**Crystals that contain iridium: looking for a chosen maximum zone-centre phonon frequency without LO shift**

Among 10 crystals that contain iridium I want to find one with a maximum zone-centre phonon frequency without LO shift of 236 cm⁻¹, within 8 cm⁻¹. The maximum zone-centre phonon frequency without LO shift is computed with PET-OMAD-S in UPET 0.3.1 for one candidate after another. Earlier calculations give me the mean nearest-neighbour distance for each candidate, as follows.

| candidate | structure | mean nearest-neighbour distance (Å) |
|---|---|---|
| Al3Rh2Ir | Cmmm | 2.57 |
| Al8Cu4AgIr3 | Cm | 2.49 |
| Li2InIr | F-43m | 2.70 |
| TiAgIr2 | P4/mmm | 2.72 |
| Al3Cu2Ir | P4/mmm | 2.57 |
| PtIrW2 | Pmm2 | 2.73 |
| Sc2Ir | I4/mcm | 2.75 |
| Ga2CuIr | Heusler | 2.60 |
| Al3Cu3Ir2 | P-6m2 | 2.45 |
| TaCo2Ir | P4/mmm | 2.61 |

I rely on a pattern seen earlier for crystals that contain iridium: those with a larger mean nearest-neighbour distance mostly show a lower maximum zone-centre phonon frequency without LO shift. Starting with Al3Cu3Ir2, I get 399 cm⁻¹. The result is too high. The next candidate should have a larger mean nearest-neighbour distance, so I take TaCo2Ir, with 2.61 Å, and obtain 240 cm⁻¹. That is within the tolerance, so this is the crystal I was looking for.